For MnO2 (rutile), which biaxial strain in the (100) plane brings the volume per atom to 9.12 Å³, within 0.01 Å³? Each trial is a PBEsol calculation in GPAW 26.7.0. The available settings are -1.5, -1, -0.5 and 0 %. There are no runs at any other setting.

At 0 %, the result is 9.14 Å³. The value so far is too high. Since stretching a crystal usually gives it more volume, the next setting to try is -1 %, on the side that this points to. It gives 9.09 Å³. A straight line through the last two runs reaches the target at about -0.40 %. The nearest available setting is -0.5 %, which gives 9.12 Å³. That is within the tolerance, so the search stops here.